Finding a wanted minimum direct gap among crystals of three elements

Target: a minimum direct gap of 3.322 eV, within 0.100 eV. Candidates: 11 crystals of three elements. Each is calculated with LDA in Quantum ESPRESSO, one at a time. All structures had first been relaxed using PBEsol. The mean atomic mass of each candidate is already known. It is listed below.

| candidate | structure | mean atomic mass (u) |
|---|---|---|
| GaAl3N4 | P-43m | 26 |
| GaInO3 | P6_3/mmc | 47 |
| Zn4Te3S | Cm | 85 |
| ScAl3N4 | Pm-3m | 23 |
| TaNbO5 | Pmc2_1 | 51 |
| Cd2SeS | Cm | 84 |
| YTaO4 | P2_1 | 56 |
| Si3GeO8 | Immm | 24 |
| Na3SbS3 | R3c | 41 |
| Al3InN4 | Cm | 31 |
| Zn2SeS | R3m | 60 |

Earlier data on crystals of three elements show a trend. A higher mean atomic mass mostly comes with a smaller minimum direct gap. The search begins with TaNbO5. The calculated minimum direct gap is 2.677 eV. The result falls short of the target. We move to Na3SbS3, with a lower mean atomic mass of 41 u, and get 2.501 eV. Contrary to the rule of thumb, the result for Na3SbS3 moved away from the target. The mean atomic mass is not the only factor here. We go on. To bring the value up, a crystal with a lower mean atomic mass is chosen. This is Si3GeO8 (24 u), which gives 3.784 eV. Drawing a straight line through the last two results gives a mean atomic mass near 30 u. Next is Al3InN4, with 31 u. It gives 2.307 eV. A linear estimate from the last two results gives a mean atomic mass of about 26 u. The closest remaining candidate is GaAl3N4 (26 u), which gives 3.344 eV. This crystal matches the target. No further candidates are needed.